Among crystals that contain indium, a crystal with the wanted band gap

The task is to find, among 12 crystals that contain indium, a crystal whose band gap lies within 0.060 eV of 0.306 eV. Candidates are calculated one after the other with LAK in VASP. The crystal structures had been relaxed with r2SCAN before these calculations.

The mean atomic mass of each candidate is already known and is listed below.

| candidate | structure | mean atomic mass (u) |
|---|---|---|
| GaIn | Aem2 | 92.27 |
| InSb | zinc blende | 118.29 |
| InAlN2 | P3m1 | 42.45 |
| Al3In2As3P2 | R3m | 59.73 |
| GaInN2 | Pna2_1 | 53.14 |
| Ga2In2AsP3 | R3m | 67.12 |
| Al2In4As3N3 | P3m1 | 65.00 |
| Ba3In2O6 | I4/mmm | 67.06 |
| In4CuAu | P4/mmm | 119.97 |
| InCuAu2Sn4 | P2/m | 130.89 |
| AlIn4N5 | R3m | 55.63 |
| InAu3 | Pmmn | 176.43 |

Since earlier results for crystals that contain indium show that those with a higher mean atomic mass mostly have a smaller band gap, the mean atomic mass of each candidate offered a guide to where its band gap would lie. The search starts with Ba3In2O6, which gives a band gap of 1.560 eV. This is too high, so a crystal with a higher mean atomic mass is next: In4CuAu, whose mean atomic mass is 119.97 u. It gives 0.000 eV. A straight line through the last two results puts the target at a mean atomic mass of about 109.59 u. Of the candidates left, InSb comes nearest (118.29 u), and it gives 0.273 eV. This matches the target of 0.306 eV, so the search stops with this crystal.